## A target Debye temperature among crystals of three elements

Among 13 crystals of three elements, the aim is to find one with a Debye temperature of 478.6 K, within 10.0 K, calculating one candidate at a time with r2SCAN in VASP 6.6.1. The table below lists the mean nearest-neighbour distance of each candidate, taken from earlier calculations.

| candidate | structure | mean nearest-neighbour distance (Å) |
|---|---|---|
| Si2GeO6 | C2 | 1.632 |
| BaMg2Bi2 | P-3m1 | 3.078 |
| Cd2TeS | Pmn2_1 | 2.620 |
| MgPbP2 | I-42d | 2.562 |
| TlBiO3 | cubic perovskite | 2.306 |
| PbAs2O6 | P-31m | 1.921 |
| ThSbTe | P4/nmm | 3.242 |
| Ga2SbAs | P3m1 | 2.513 |
| In2SbAs | P-4m2 | 2.715 |
| TiNbC2 | P4/mmm | 2.211 |
| AlAsO4 | I-4 | 1.693 |
| CsGeCl3 | cubic perovskite | 2.851 |
| GdNiBi | half-Heusler | 2.813 |

As earlier results for crystals of three elements show, those with a larger mean nearest-neighbour distance tend to have a lower Debye temperature, which serves as a guide in choosing candidates.

1. For BaMg2Bi2, the first candidate, the Debye temperature comes out as 206.9 K.
2. Since the value is too low, a crystal with a smaller mean nearest-neighbour distance is chosen next. This is TlBiO3, with 2.306 Å, and it gives 337.8 K.
3. To bring the value up, the next candidate is PbAs2O6, whose mean nearest-neighbour distance is smaller at 1.921 Å. The result is 439.7 K.
4. According to a linear estimate from the last two results, the target lies at a mean nearest-neighbour distance of about 1.774 Å. Among those left, AlAsO4 is nearest (1.693 Å) and gives 330.5 K.
5. The result for AlAsO4 moved away from the target, against the rule of thumb, so mean nearest-neighbour distance is not all that counts. The search continues. With the value too low, Si2GeO6 follows, having a smaller mean nearest-neighbour distance of 1.632 Å. It gives 473.9 K.

Here the tolerance is met, and this crystal is the one that was looked for.